The question addressed here is at which share of Th replaced by Y the density of states near the Fermi level of ThN (rock salt) reaches 0.264 states/eV per atom, within 0.010 states/eV per atom, and it is answered by PBEsol calculations in the unnamed plane-wave code. Calculations are available only at 0, 25, 50 and 75 %, so the answer can be given only in terms of these settings.

The first run, at 0 %, gives 0.449 states/eV per atom. The opening run used a setting at the limit of the range, and its value turned out to be too high. This left only one side of the range open, so the search moved on to 25 %, where the value was 0.376 states/eV per atom. The last two runs, joined by a straight line, suggest that the target lies at about 63 %. The next run therefore uses 75 %, the nearest setting available, and gives 0.177 states/eV per atom. Drawing a straight line through the two most recent runs places the target at roughly 53 %, so the next run is made at the nearest available setting, 50 %, and gives 0.263 states/eV per atom. With this value inside the tolerance, the search is complete, having taken four runs in total.